This experiment determines, with PET-OMAD-S in UPET, the biaxial strain in the (0001) plane at which BN (wurtzite) has a strain normal to the plane within 0.05 % of 0.25 %. Only the settings -2.4, -1.2, +1.2 and +2.4 % are available for the calculations.

Run 1, at +1.2 %, gives −0.09 %.

The current result is too low. It is known that a crystal that is stretched in a plane usually gets thinner across it, so the search moves to −2.4 %, where the value is 0.38 %.

Drawing a straight line through the two latest results puts the target near −1.4 %, so the next run is at −1.2 %. It gives 0.15 %.

At this point the search stops without success. The results for the adjacent settings −2.4 % and −1.2 % lie on either side of the target of 0.25 %, but neither is within the tolerance. Setting −1.2 % is the closer, with 0.15 %. Drawing a straight line between the two results gives about −1.7 % for the target.